What we set out to find was the strain along [001] under uniaxial stress that brought the volume per atom of AlGa2N3 (Cmc2_1) to 10.886 Å³ within 0.010 Å³, using PET-OMAD-S calculations in UPET. Only the settings -4.5, -3, -1.5 and 0 % are admissible for the calculations.

Our first try was at -1.5 %, which came out at 10.977 Å³. Since stretching a crystal usually gives it more volume, and our value was too high, we went to -3 % next. It came out at 10.884 Å³. This was close enough to 10.886 Å³, so no further runs were needed. Interpolated between the runs, the exact value of 10.886 Å³ sat at about -2.97 %.